This entry records a search among 13 crystals that contain calcium for one with an effective hole mass of 0.49 mₑ, within 0.10 mₑ. Candidates are calculated one after another with PBEsol, using SIESTA.

Previously calculated values of the band gap are as follows for each candidate.

```
candidate     structure  band gap (eV)
Ca2TaBiO6          Pmm2          1.549
RbCa2AsSe         I-4m2          0.335
Na2CaSiO4         I-42m          3.804
CaZnCdO3           P3m1          0.637
CaAgPO4            Cmcm          2.005
CaMg2Hg3O6         C2/m          1.973
Ca3PbF8            Cmmm          5.017
Ca2TaAlO6        P4/mmm          1.605
CaZnCdSe3          P3m1          1.088
CaLa2SiO6           R-3          4.208
Cs4CaPb3Br12      Im-3m          2.309
Sr2CaO3           P-3m1          3.194
CaGaInTe4           I-4          0.725
```

Candidates are picked using a trend seen in earlier results for crystals that contain calcium, where a larger band gap mostly goes with a larger effective hole mass. The first candidate is Ca2TaBiO6, with an effective hole mass of 1.15 mₑ. The value is above the target. The next candidate has a smaller band gap: CaGaInTe4, at 0.725 eV, which gives 0.49 mₑ. That matches the target of 0.49 mₑ, and the search stops after two runs.